Target: a mean nearest-neighbour distance of 2.88 Å within 0.03 Å, among 10 crystals that contain arsenic. Each candidate is calculated in turn with PET-MAD-S 1.6 in UPET 0.3.1.

The candidates, with their known mean atomic mass:

```json
[
  {"candidate": "GaIn2AsP2", "structure": "P-3m1", "mean atomic mass (u)": 72.7},
  {"candidate": "Al5AsC3", "structure": "P6_3mc", "mean atomic mass (u)": 27.3},
  {"candidate": "Cd2Cu2AsP", "structure": "P-6m2", "mean atomic mass (u)": 76.3},
  {"candidate": "NaBeAs", "structure": "P6_3/mmc", "mean atomic mass (u)": 35.6},
  {"candidate": "VZn2BAs4", "structure": "I-4", "mean atomic mass (u)": 61.5},
  {"candidate": "FeAsCl", "structure": "Pmn2_1", "mean atomic mass (u)": 55.4},
  {"candidate": "Al2Ga2SbAsP2", "structure": "Pm", "mean atomic mass (u)": 56.5},
  {"candidate": "La2AlAs3", "structure": "P-6m2", "mean atomic mass (u)": 88.3},
  {"candidate": "Co2SbAsS2", "structure": "P2_1", "mean atomic mass (u)": 63.1},
  {"candidate": "BaSrZnAs2", "structure": "P3m1", "mean atomic mass (u)": 88.0}
]
```

Earlier results for crystals that contain arsenic show that a higher mean atomic mass mostly goes with a larger mean nearest-neighbour distance. This guides the choice among the candidates. First candidate: Al5AsC3, giving 2.05 Å. Since the value is too low, the search moves to a higher mean atomic mass: BaSrZnAs2 (88.0 u), giving 2.88 Å. With the result inside the tolerance of the target, this crystal is the one sought. The search took two runs.